Screening crystals of space group C2 for a chosen band gap

A band gap of 1.2 eV, within 0.1 eV, is sought among 10 crystals of space group C2, calculating the candidates one by one with TASK in GPAW 26.7.0. The geometries come from an earlier relaxation with PBEsol. The table gives the known mean atomic mass of each candidate.

```
candidate     mean atomic mass (u)
In2Cu2Te3S                    96.4
Te8S                         117.0
Hf3Si3N8                      52.3
Cd2Ge2BiAs2P                  95.0
Cd2Ge2As3P                    78.2
Ga2Cu2Te3S                    85.2
Ga3In2As5                     81.3
Te8O                         115.2
Al2Ag2SO3                     43.7
Si3Ge3N8                      29.6
```

For crystals of space group C2, earlier results show that a higher mean atomic mass mostly goes with a smaller band gap, and this guides the choice.

The calculation for In2Cu2Te3S, taken first, yields 0.8 eV.

Since the result is too low, Ga2Cu2Te3S is taken next, with its lower mean atomic mass of 85.2 u. It gives 1.2 eV.

The crystal sought is thus found, its value meeting the target of 1.2 eV within the tolerance.